Goal for Sn8Te3Se3S2 (Pmm2): find the biaxial strain in the (010) plane that gives a volume per atom of 30.2 Å³, to within 0.1 Å³. Runs are done in SevenNet 0.13.0 at the SevenNet-0 level. Calculations are limited to -2, -1, 0, +1 and +2 %.

Run 1, at 0 %, yields 29.9 Å³. Current value too low. As stretching a crystal usually gives it more volume, +1 % is the setting to try now. It gives 30.2 Å³. That is within the tolerance of the target, so the search stops here.